The task is to find, among 10 crystals of space group Cmcm, a crystal with a maximum zone-centre phonon frequency without LO shift of 1046.16 cm⁻¹, within 30.00 cm⁻¹. The maximum zone-centre phonon frequency without LO shift is computed for one candidate after another, using PBEsol in VASP. Earlier calculations provide one number per candidate, the mean nearest-neighbour distance. The table shows them.

```
candidate  mean nearest-neighbour distance (Å)
NaBBr4                                  2.1799
SrSn                                    3.1787
Al2Co                                   2.4754
Pt                                      2.7250
NaMgF3                                  2.0494
NaBF4                                   1.5594
AgBF4                                   1.5886
SrSi                                    2.8452
NaBCl4                                  2.0238
Sn                                      2.8159
```

Earlier results give us a guide for crystals of space group Cmcm. In them, the mean nearest-neighbour distance and the maximum zone-centre phonon frequency without LO shift mostly move in opposite directions. So a larger mean nearest-neighbour distance points to a lower maximum zone-centre phonon frequency without LO shift. The first candidate is SrSi. Its maximum zone-centre phonon frequency without LO shift comes out as 353.11 cm⁻¹. We are below the target. We therefore move to a smaller mean nearest-neighbour distance. The candidate AgBF4 has 1.5886 Å and gives 1048.89 cm⁻¹. This lies within the tolerance. The search therefore stops at this crystal.